A search was made for the biaxial strain in the (0001) plane that brought the strain normal to the plane of CaZn2Sb2 (P-3m1) to 0.81 %, within 0.10 %, using calculations with PBEsol in the unnamed plane-wave code. No settings other than -2, -1, +1 and +2 % could be used for the runs.

Starting at −2 %, the calculation gave a value of 1.46 %. The current value was too high, and because a crystal that is stretched in a plane usually gets thinner across it, the search turned to the side this implied. At −1 % the result was 0.75 %. The value was within the tolerance, so the search concluded after two runs.